The task was to identify, among 10 crystals of three elements, a crystal with a bulk modulus of 188.95 GPa ± 8.00 GPa. I calculated candidates one by one using PET-MAD-S 1.6 in UPET 0.3.1.

The table below gives the mean nearest-neighbour distance of each candidate, taken from earlier calculations.

```
candidate,mean nearest-neighbour distance (Å)
In7As3P4 (Cm),2.5749
Hf5CN4 (C2/m),2.2485
LaAl8Cu4 (I4/mmm),2.6376
ScHfN2 (R-3m),2.2495
Al5As3P2 (Imm2),2.4051
ThTiB4 (Cmmm),2.0625
TaMo3N4 (P2/m),2.1881
Ge3Sn3P8 (P-6),2.3746
Cs2SnI6 (Fm-3m),3.1660
Ba4BiSb (I4mm),3.5498
```

I guide the choice by a trend seen in earlier results for crystals of three elements: those with a larger mean nearest-neighbour distance mostly have a lower bulk modulus. My first calculation was for Ge3Sn3P8. It gave 37.85 GPa. To bring the value up, I picked TaMo3N4, with a smaller mean nearest-neighbour distance (2.1881 Å), and got 283.18 GPa. A straight line through the last two results puts the target at a mean nearest-neighbour distance of about 2.2597 Å. Of the remaining candidates, ScHfN2 comes nearest (2.2495 Å), and it gave 221.01 GPa. The search closes without a match. Judging by the guiding rule and what I have computed so far, the mean nearest-neighbour distance of the wanted crystal should be between 2.2495 Å and 2.3746 Å. Among the candidates I have not yet tried, none lies in this window. The nearest value I obtained was ScHfN2's, at 221.01 GPa.